We calculate the density of HfTi2NbSi8 (Amm2) with SevenNet-l3i5 in SevenNet at several values of the biaxial strain in the (001) plane until it equals 5.20 g/cm³ within 0.01 g/cm³. Runs are possible only at 0, +1.5, +3 and +4.5 %.

The first run, at 0 %, gives 5.44 g/cm³.

Stretching a crystal usually lowers its density. With the value too high, the search moves to +3 %, which gives 5.29 g/cm³.

A straight line through the last two runs reaches the target near +4.8 %. The nearest available setting, +4.5 %, gives 5.20 g/cm³.

The result is close enough to 5.20 g/cm³, so the search is complete after three runs.